This section looks for the pressure at which the band gap of BaS (zinc blende) is 2.97 eV, within 0.01 eV. All runs use PBE in the unnamed plane-wave code. The accessible settings are limited to -2, -1, 0, 0.3, 0.7, 1.5, 3, 5, 7.5 and 10 GPa, and no intermediate values can be run.

The first run, at 0 GPa, gives 2.75 eV. Too low so far. With only one run the direction is unknown, so -2 GPa is tried next and gives 2.62 eV. A straight line through the last two runs reaches the target at about 3.38 GPa. The nearest available setting is 3 GPa, which gives 2.87 eV. Using a straight line through the last two runs, the estimate is about 5.00 GPa. The nearest setting, 5 GPa, yields 2.92 eV. The last two runs, joined by a straight line, put the target near 7.00 GPa. 7.5 GPa is the closest available setting and gives 2.96 eV. This meets the target of 2.97 eV within the tolerance, and no further runs are needed after five runs.

For reference, the complete set of runs is collected here in the order they were made.

| pressure (GPa) | band gap (eV) |
|---|---|
| 0 | 2.75 |
| -2 | 2.62 |
| 3 | 2.87 |
| 5 | 2.92 |
| 7.5 | 2.96 |